## Search over share of Zr replaced by Nb for a target density in ZrB2 (P6/mmm)

At what share of Zr replaced by Nb does the density of ZrB2 (P6/mmm) come to 6.349 g/cm³, within 0.040 g/cm³? To answer this, we ran calculations with PET-MAD-S 1.6 in UPET 0.3.1 at a sequence of settings. Only the settings 0, 25, 50, 75 and 100 % were available for runs, and no values between them have been computed.

Our starting point was 75 %, where the calculation gave 6.623 g/cm³. Since the value was above the target and one run alone gave no indication of direction, we tried 25 % next and obtained 6.259 g/cm³. The target therefore lies between the results at 25 % and 75 %, so we ran next at 50 %, which lies between them, and obtained 6.450 g/cm³. The search ended without a setting that meets the tolerance. The target of 6.349 g/cm³ lies between the results for the neighbouring settings 25 % and 50 %, but neither comes close enough, and the nearer of the two is 25 % with 6.259 g/cm³. A straight line between the two results reaches the target at about 37 %.